Our goal is to find, among 11 germanium-doped crystals, a crystal with a substitution energy of 0.74 eV, to within 0.06 eV. The substitution energy is calculated with PET-OMat-S in UPET, one candidate at a time.

From earlier calculations, we already know the distance to the site's neighbours of each candidate:

```
candidate   crystal structure                                                                defect  mean distance to neighbours (Å)
AlB2P3                 Cmc2_1                                            Ge-doped, cell of 72 atoms                             2.37
Mg4PbAs2P2             P4/mmm                                            Ge-doped, cell of 36 atoms                             3.16
BeSe              zinc blende                                            Ge-doped, cell of 54 atoms                             2.30
Mn3AlIr4                Im-3m                                            Ge-doped, cell of 32 atoms                             2.61
MgSiP2                  I-42d                                            Ge-doped, cell of 40 atoms                             2.36
Al3Cu2                  P-3m1  Ge-doped, +1.6% biaxial strain in the (0001) plane, cell of 45 atoms                             2.80
Mg2ScGa3O8                 Cm                                            Ge-doped, cell of 28 atoms                             1.89
GaInO3                    R3c                                            Ge-doped, cell of 40 atoms                             1.98
AlGaPN                   P3m1                                            Ge-doped, cell of 36 atoms                             2.12
Si3Se2O4                   C2                                            Ge-doped, cell of 27 atoms                             1.81
Al2GaInSb4                 Pm                                            Ge-doped, cell of 32 atoms                             2.74
```

Earlier results give a useful rule for germanium-doped crystals: where the distance to the site's neighbours is larger, the substitution energy is mostly lower. We let this guide the choice.

We start with Ge-doped GaInO3, and its substitution energy comes out as 1.21 eV.

The result exceeds the target. The next choice, Ge-doped AlGaPN, has a larger distance to the site's neighbours of 2.12 Å and gives 1.14 eV.

A straight line through the two latest results crosses the target at a distance to the site's neighbours of about 2.92 Å. So we pick Ge-doped Al3Cu2, with 2.80 Å, and get 0.75 eV.

This is the crystal we were looking for, so the search ends here.